Biaxial strain in the (0001) plane and the mean nearest-neighbour distance of VAlO3 (R-3)

The task is to find the biaxial strain in the (0001) plane that brings the mean nearest-neighbour distance of VAlO3 (R-3) to 1.870 Å. A deviation of up to 0.002 Å is accepted. We use PBEsol in Quantum ESPRESSO. The calculations can be done at -4.5, -3, -1.5 and 0 % only.

At 0 %, the first run yields 1.881 Å. The current result is too high. Because stretching a crystal usually moves its atoms apart, the search turned to -3 %, which gave 1.856 Å.

Drawing a straight line through the last two results gives about -1.3 %. The run at -1.5 %, the nearest setting, yields 1.869 Å. This meets the target of 1.870 Å within the tolerance. The search ends after three runs.